The task is to find the number of layers at which BN (Fmm2) has an electron affinity of 1.103 eV, to within 0.030 eV, using calculations with HSE06@PBE in GPAW 26.7.0. Before these calculations, all structures were relaxed with a different method, rev-vdW-DF2. Only 1, 2, 3 and 4 layers are available as settings for the runs, and any answer must be chosen from among them.

At 4 layers, where we start, the calculation gives 1.525 eV. Since the first run already sat at an end of the range and came out too high, the search can only move the other way. 3 layers gives 1.390 eV.

We are closer now, but not yet there, so we continue in the same direction to 2 layers and obtain 1.115 eV. That is close enough to the target of 1.103 eV, and the search stops after three runs.

Here are all the runs from this section, listed in the order they were carried out.

```
layers  electron affinity (eV)
4                        1.525
3                        1.390
2                        1.115
```